Which of 11 crystals of space group P-4m2 has a maximum zone-centre phonon frequency without LO shift of 181.76 cm⁻¹, within 20.00 cm⁻¹? We calculated the maximum zone-centre phonon frequency without LO shift one candidate at a time with r2SCAN in the unnamed plane-wave code. Earlier calculations give the volume per atom of each candidate, listed below.

| candidate | volume per atom (Å³) |
|---|---|
| AlGaIn2P4 | 22.933 |
| AlGaIn2As4 | 25.504 |
| AlGaIn2Sb4 | 32.052 |
| Cd4Te3Se | 33.560 |
| Al2GaInP4 | 21.674 |
| TaSiC2 | 12.342 |
| Zn4Te3Se | 27.048 |
| Al3AsP2 | 21.298 |
| Sr2CdSe2F2 | 22.287 |
| Al2O3 | 10.143 |
| GaBSb2 | 23.139 |

In earlier results for crystals of space group P-4m2, the maximum zone-centre phonon frequency without LO shift was mostly lower where the volume per atom was larger. The search uses this as a guide. The first candidate is Al2GaInP4, whose maximum zone-centre phonon frequency without LO shift comes out as 461.93 cm⁻¹. Since the result is too high, we chose AlGaIn2Sb4, whose volume per atom is larger at 32.052 Å³, and obtained 315.00 cm⁻¹. Too high, so a larger volume per atom was needed next. Cd4Te3Se, with a volume per atom of 33.560 Å³, yields 169.71 cm⁻¹. The target, 181.76 cm⁻¹, is thus matched within the tolerance, and the search ends with this crystal after three runs.